### Finding the thickness of a film with (11-20) faces at which InAg3 (P-6m2) reaches a given surface energy

Using PBE in VASP 6.6.1, we search for the thickness of a film with (11-20) faces at which the surface energy of InAg3 (P-6m2) lies within 0.005 J/m² of 0.651 J/m². Runs are available only at 4.6, 6.1, 7.7 and 9.2 Å, and no intermediate settings may be used.

The first run, at 7.7 Å, gives 0.542 J/m².

This is too low, and a single run does not tell us which way to go, so we make a second run at 6.1 Å. It gives 0.568 J/m².

The value moved the right way, though not far enough. A run further on, at 4.6 Å, gives 0.649 J/m².

Since this is close enough to the target of 0.651 J/m², no further runs are needed.

To close the exercise, the table below summarizes each run in the sequence in which it was made.

```
thickness (Å)	surface energy (J/m²)
7.7	0.542
6.1	0.568
4.6	0.649
```